Screening films that contain tin by ionisation energy

Which of 12 films that contain tin has an ionisation energy of 5.18 eV, within 0.10 eV? I worked through them one at a time with r2SCAN+rVV10 calculations in VASP 6.6.1. All geometries had been relaxed with r2SCAN before I ran these calculations.

From earlier calculations I already had the band gap of each candidate:

```
candidate        crystal structure              film  band gap (eV)
SiSn(11-20)               wurtzite   4.2 Å, H-capped          2.950
Si5Sn(010)                    Imm2  11.9 Å, H-capped          0.784
Ge3Sn(11-20)                   R3m   6.3 Å, H-capped          1.298
BeSnAs2(110)                 I-42d             7.9 Å          0.692
GeSnTeSe(11-20)                R3m             8.4 Å          0.931
Sn3N4(0001)                 P6_3/m             8.6 Å          0.298
GeSnSeS(11-20)                 R3m             4.0 Å          1.324
Sn4PbSe5(100)               I4/mmm             4.2 Å          1.383
HfSnO4(001)                 P2_1/c            10.7 Å          2.997
SnSiO4(010)                   Cmmm            12.9 Å          2.145
Ge2Sn(100)                    C2/m  18.9 Å, H-capped          0.212
GeSnN2(010)                   Ima2            11.5 Å          0.801
```

Earlier results for films that contain tin suggest that the ionisation energy is mostly higher when the band gap is larger. That guided my choice.

First I calculated SnSiO4(010) and got 7.58 eV. This is too high, so a crystal with a smaller band gap is next: Ge2Sn(100), with 0.212 eV. It gives 4.35 eV. The straight line through the last two points hits the target around a band gap of 0.709 eV. BeSnAs2(110) is closest among the rest, with 0.692 eV, and gives 5.21 eV. So this is the crystal I was looking for.